We look for the biaxial strain in the (10-10) plane at which In4Se3S3 (R32) has a volume per atom of 24.07 Å³, within 0.04 Å³. The runs use PBE in the unnamed code. Calculations exist for -3.6, -2.4, -1.2 and 0 % and for no other settings.

A first calculation at -1.2 % returns 24.54 Å³.

Because stretching a crystal usually gives it more volume, a result that is too high calls for a move toward -3.6 %. That run gives 24.07 Å³. So -3.6 % is the answer, with 24.07 Å³. That took two runs.